Sought: the biaxial strain in the (001) plane that brings the mean nearest-neighbour distance of MgSnO2 (Imma) to 2.0814 Å, within 0.0020 Å. Each run uses rev-vdW-DF2 in VASP. Runs are restricted to 0, +1, +2 and +3 %, and the search is confined to these settings.

First, 0 %: the run gives 2.0584 Å.

It is known that stretching a crystal usually moves its atoms apart. Because the current value is too low, the next run used +2 % and obtained 2.0810 Å.

This is within the tolerance. The search is complete after two runs.